The goal is a density of 5.571 g/cm³, within 0.400 g/cm³. We test 11 crystals of space group P4/mmm one by one, using MACE-MPA-0 in MACE.

The known mean atomic masses of the candidates are as follows.

| candidate | mean atomic mass (u) |
|---|---|
| MnAl2Fe | 41 |
| La2HgSnO6 | 69 |
| LuTiAl2O6 | 37 |
| La2TiBiO6 | 63 |
| ZnPt6Sn | 169 |
| AlIn | 71 |
| Fe6CoPt5 | 114 |
| ScAlN2 | 25 |
| TiTaGe2O6 | 47 |
| Mn2Si5 | 36 |
| Ti2SiPb3O9 | 59 |

Among crystals of space group P4/mmm, those with a higher mean atomic mass mostly have a higher density, according to earlier results. The search uses this trend.

The search begins with ZnPt6Sn, which gives 17.661 g/cm³. This is too high, so a crystal with a lower mean atomic mass is next: TiTaGe2O6, with 47 u. It gives 6.151 g/cm³. A linear estimate from the last two results points to a mean atomic mass near 41 u. The closest remaining candidate is MnAl2Fe (41 u). Its result is 5.497 g/cm³. The tolerance is met. The search is complete after three runs.